Using GFN1-xTB in tblite, we search for the pressure at which the lattice parameter c of B2PN (Amm2) equals 15.108 Å within 0.002 Å. Only the settings 0, 1, 2 and 3 GPa are available for runs.

Starting at 0 GPa gives 15.135 Å.

The value so far is too high. Since pressure usually shortens the lattice parameters, the next run used 1 GPa, which gave 15.121 Å.

The last two runs, joined by a straight line, point to about 1.9 GPa. The nearest setting available is 2 GPa, which gives 15.107 Å.

That lies within tolerance of the target of 15.108 Å. The search ends after three runs.